The share of Te replaced by S at which the lattice parameter a of GeSnTeSe (Amm2) reaches 5.868 Å, within 0.010 Å, is sought by calculations with PET-OMAD-S in UPET. No settings other than 0, 33.3, 66.7 and 100 % can be used for runs.

The initial calculation is performed at 66.7 % and yields 5.781 Å.

The value lies below the target. To establish the direction, a further run is made at 100 %, which gives 5.695 Å.

From a straight line through the two most recent results, the target is expected near 33 %. At 33.3 %, the closest available setting, 5.863 Å is obtained.

With this, 5.868 Å is reached within the tolerance, and no further setting is tried.

The runs described above are collected in the following table in chronological order.

```
share replaced (%),a (Å)
66.7,5.781
100,5.695
33.3,5.863
```